The aim here is to find the biaxial strain in the (0001) plane at which the maximum zone-centre phonon frequency without LO shift of InAs (wurtzite) equals 234 cm⁻¹ to within 1 cm⁻¹. The calculations use LDA as implemented in SIESTA 5.4.2. Calculations are available only at -3, -1.5, 0 and +1.5 %.

A first calculation at 0 % yields 221 cm⁻¹.
The result lies below the target. To find out which way to move, a second run is made at +1.5 %, giving 212 cm⁻¹.
A straight line through the previous two results crosses the target at about -2.2 %. Taking the nearest available setting, -1.5 %, yields 228 cm⁻¹.
From a linear estimate through the last two points, the target lies at about -2.6 %. The next run therefore uses -3 % and gives 234 cm⁻¹.
This satisfies the tolerance around the target 234 cm⁻¹, and the search concludes after four runs.